Among 8 crystals that contain rhodium, we seek one whose quasiparticle mass enhancement is 1.08, within 0.01. Calculations with PBEsol+DMFT in w2dynamics 1.1.5 on the bands of Quantum ESPRESSO 7.5 check the candidates one at a time. These calculations start from structures that were already relaxed with r2SCAN. The calculations assume a paramagnet at 600 K.

For each candidate, the maximum lasting d-shell moment comes from earlier calculations. They are listed here.

```
candidate   structure  max. lasting moment of a d shell (μB)
Al3NiRh2        P-3m1                                  0.118
NaLuRhSb        P-43m                                  0.057
TaRh3      Cu3Au type                                  0.047
RhPb        NiAs type                                  0.044
BaRh2As2       I4/mmm                                  0.081
TaRh6Mo         P-6m2                                  0.081
Co6NiRh          Pmm2                                  0.852
RhIrMo6          Pm-3                                  0.153
```

The choice follows a trend seen in earlier results for crystals that contain rhodium. In these crystals, the quasiparticle mass enhancement mostly rises with the maximum lasting d-shell moment. A larger maximum lasting d-shell moment usually means a larger quasiparticle mass enhancement. First up is Co6NiRh, with a quasiparticle mass enhancement of 2.16. That is too high. So the next crystal should have a smaller maximum lasting d-shell moment. We pick NaLuRhSb, with 0.057 μB. It gives 1.05. Too low. BaRh2As2 has a larger maximum lasting d-shell moment, namely 0.081 μB, so it comes next. It gives 1.08. That matches the target of 1.08. The search ends here, after three runs.